**Which biaxial strain in the (001) plane gives HgH4C4N2Cl2 (C2/m) the right minimum direct gap**

At which biaxial strain in the (001) plane does HgH4C4N2Cl2 (C2/m) reach a minimum direct gap of 2.68 eV, within 0.01 eV? We answer that by running r2SCAN calculations in VASP 6.6.1. The atomic positions and cells were relaxed with PBE+D3(BJ) first. We can only run it at -1.6, -0.8, 0, +0.8 and +1.6 %, so those are the settings to pick from.

First try: 0 %, which gives 2.77 eV. That's too high, and from one run we can't tell which way to go, so we try +0.8 %. It gives 2.80 eV. A straight line through the last two runs hits the target at about -2.40 %. The nearest setting we can use is -1.6 %, which gives 2.68 eV. That's within the tolerance of the target, so we can stop here.

Putting all of those runs in one place, in order, gives the following table.

```
strain (%)  minimum direct gap (eV)
0                              2.77
0.8                            2.80
-1.6                           2.68
```